## Which of the crystals of space group P-4m2 has the wanted refractive index

Using PBEsol in VASP, candidates from 14 crystals of space group P-4m2 are calculated one after the other until one has a refractive index within 0.030 of 2.649.

From earlier runs, the band gap of each candidate is as follows.

<table>
<tr><th>candidate</th><th>band gap (eV)</th></tr>
<tr><td>Na2MgS2</td><td>2.7</td></tr>
<tr><td>HfSiO4</td><td>2.2</td></tr>
<tr><td>Lu2TaNbSi4O16</td><td>2.8</td></tr>
<tr><td>Na2MgSe2</td><td>2.2</td></tr>
<tr><td>CsKMgSe2</td><td>1.5</td></tr>
<tr><td>AlGa2InP4</td><td>1.3</td></tr>
<tr><td>ZrTiO4</td><td>2.4</td></tr>
<tr><td>GaAl3N4</td><td>3.1</td></tr>
<tr><td>HfSnO4</td><td>1.9</td></tr>
<tr><td>Zn2SeS</td><td>1.5</td></tr>
<tr><td>Ca2CdSe2F2</td><td>2.0</td></tr>
<tr><td>YAl2Ga3N6</td><td>1.7</td></tr>
<tr><td>Mg2ZnCdTe4</td><td>1.4</td></tr>
<tr><td>Mg4Te3Se</td><td>2.1</td></tr>
</table>

Within crystals of space group P-4m2, earlier results mostly pair a larger band gap with a lower refractive index. The selection follows this. A first calculation on Na2MgS2 returns 1.866. Below target, so the next pick is Mg2ZnCdTe4, whose band gap, 1.4 eV, is smaller. Result: 2.663. Found it. This crystal meets the tolerance after two runs.